# Finding the biaxial strain in the (001) plane that gives Ga2HgS4 (Ama2) a target density

This brief looks for the biaxial strain in the (001) plane at which Ga2HgS4 (Ama2) has a density of 4.91 g/cm³, to within 0.01 g/cm³. The calculations use PET-OMAD-S and are run with UPET 0.3.1. For reference, the available settings are -1.2, 0, +1.2 and +2.4 %, and no others.

The first run, at 0 %, gives 4.97 g/cm³. It is known that stretching a crystal usually lowers its density. With the current value too high, the next setting to try is +2.4 %, which yields 4.87 g/cm³. A linear estimate from the last two runs puts the target near +1.4 %. The closest setting that can be used is +1.2 %, and it gives 4.92 g/cm³. With this, the target of 4.91 g/cm³ is reached within the tolerance, and no further runs are needed.